Using VASP at the PBE level, we search for the pressure at which Nb3Co2NiRu6 (Pmm2) attains a lattice parameter a of 3.77 Å, to within 0.01 Å. The settings considered here are limited to 0, 4, 8 and 12 GPa.

An initial run at 0 GPa yields 3.82 Å. The present value is too high. Because pressure usually shortens the lattice parameters, the appropriate next setting is 4 GPa, and this yields 3.80 Å. The last step moved in the right direction but not far enough, so the next run is at 12 GPa, further along. It gives 3.77 Å. As this matches 3.77 Å within the tolerance, the procedure is complete after three runs.